# Workflow record: band gap of GaBN2 (P-6m2) controlled by pressure

The aim was to find the pressure at which the band gap of GaBN2 (P-6m2) reached 3.1 eV, within 0.1 eV. Calculations with G0W0@r2SCAN in VASP were used to answer this. These calculations started from structures that had already been relaxed with HSE06+D3. The set of settings at which runs could be made was restricted to 0, 1, 2, 3 and 4 GPa.

The first run, at 1 GPa, gave 2.8 eV. Being too low, the first result alone did not indicate which way to move. A second run at 2 GPa gave 2.6 eV. The last two runs, joined by a straight line, pointed to about -0.5 GPa. At 0 GPa, the closest available setting, the result was 3.0 eV. This was within the tolerance of the target, and the search ended after three runs.